# The density of Si5Ge6Sn (P3m1) as a function of biaxial strain in the (0001) plane

I now ask what biaxial strain in the (0001) plane brings the density of Si5Ge6Sn (P3m1) to 4.102 g/cm³, allowing a tolerance of 0.020 g/cm³. To find out, I carried out a series of PBEsol calculations in VASP. The available data are limited to the settings -3, -1.5, 0, +1.5 and +3 %.

A first calculation at 0 % yields 4.310 g/cm³.

The value so far is too high. Since stretching a crystal usually lowers its density, I move to +1.5 %, which gives 4.205 g/cm³.

From the last two runs, a linear estimate puts the target at roughly +3.0 %. At +3 %, the nearest available setting, the result is 4.100 g/cm³.

This meets the target of 4.102 g/cm³ within the tolerance, which concludes the search.